The question is which of 11 chromium-doped crystals has a gap between filled and empty levels of 1.222 eV, within 0.070 eV. The gap between filled and empty levels is calculated with r2SCAN+rVV10 in the unnamed plane-wave code, one candidate at a time.

The following table gives, for each candidate, the distance to the site's neighbours obtained in earlier calculations.

```
candidate	crystal structure	defect	mean distance to neighbours (Å)
Ta2O5	Cmmm	Cr-doped, cell of 28 atoms	1.88
ZnSnP2	I-42d	Cr-doped, cell of 32 atoms	2.32
Hf3N4	I-43d	Cr-doped, cell of 28 atoms	2.29
CuInS2	I-42d	Cr-doped, cell of 40 atoms	2.42
BiFeO3	R3c	Cr-doped, cell of 40 atoms	2.08
SiC	P6_3mc	Cr-doped, cell of 48 atoms	1.95
MgO	rock salt	Cr-doped, cell of 54 atoms	2.15
NiMoO4	P2/c	Cr-doped, cell of 24 atoms	1.97
WTe2	P6_3/mmc	Cr-doped, cell of 24 atoms	2.65
ZrSiO4	I4_1/amd	Cr-doped, cell of 48 atoms	1.74
WMoTe4	Cm	Cr-doped, cell of 36 atoms	2.68
```

The choice is guided by earlier results for chromium-doped crystals, in which the gap between filled and empty levels is mostly smaller where the distance to the site's neighbours is larger.

1. The first candidate is Cr-doped ZrSiO4, with a gap between filled and empty levels of 1.816 eV.
2. Since the result lies above the target, the next candidate should have a larger distance to the site's neighbours. The choice is Cr-doped NiMoO4 (1.97 Å), giving 0.000 eV.
3. A straight line through the last two results puts the target at a distance to the site's neighbours of about 1.82 Å. Of the crystals left, Cr-doped Ta2O5 comes nearest, at 1.88 Å, and gives 1.191 eV.

This is the crystal in question, and no further candidates need be examined.